Which biaxial strain in the (001) plane gives ScNbSi2O8 (I-4m2) a minimum direct gap of 2.705 eV, within 0.020 eV? We answer this with RPBE calculations in SIESTA 5.4.2. The calculations start from crystal structures that PBE has already relaxed. Here the calculation accepts only a few settings, namely 0, +1.2, +2.4 and +3.6 %.

The first run, at 0 %, gives 2.962 eV. Our first choice is the setting at one end of the range, and the result is too high. Only one side is left to search. We continue with +1.2 %, which gives 2.866 eV. If we draw a straight line through the last two results, it hits the target near +3.2 %. At +3.6 %, the nearest setting, we obtain 2.669 eV. Since +1.2 % and +3.6 % bracket the target, we try +2.4 %, which lies between them, and get 2.769 eV. Settings +2.4 % and +3.6 % are neighbours, and their results bracket 2.705 eV. Neither result is close enough. We report +3.6 % as the closest, at 2.669 eV, and a linear interpolation puts the target near +3.2 %.

The following table gathers each of these runs in the sequence we performed them.

```
strain (%),minimum direct gap (eV)
0,2.962
1.2,2.866
3.6,2.669
2.4,2.769
```